## Control of volume per atom in Si2Ge3C (P3m1) by biaxial strain in the (0001) plane

At what biaxial strain in the (0001) plane does the volume per atom of Si2Ge3C (P3m1) reach 18.142 Å³, within 0.020 Å³? Calculations with MACE-MPA-0 in MACE are used to answer this. The available settings are limited to -1.5, -1, -0.5 and 0 %.

A first calculation at 0 % gives 18.384 Å³. Given that stretching a crystal usually gives it more volume and that the present value is too high, the next run uses −0.5 %. Its result is 18.264 Å³. The last two runs, joined by a straight line, point to about −1.01 %. At −1 %, the nearest available setting, the result is 18.143 Å³. The result lies within the tolerance, so the search stops here.